The aim is to find the strain along [100] under uniaxial stress at which the mean nearest-neighbour distance of Al3As2P (Imm2) reaches 2.4240 Å, within 0.0005 Å. This is determined with PET-OMat-S calculations in UPET. Runs are available at -1, 0, +1 and +2 % and at no intermediate or further settings.

The first calculation is done at 0 % and gives 2.4187 Å. It is known that stretching a crystal usually moves its atoms apart. With the current value too low, this points to +2 % as the next setting. The run gave 2.4241 Å. Since this is close enough to 2.4240 Å, the search is complete. Interpolated between the calculated points, the setting for exactly 2.4240 Å is about +1.96 %.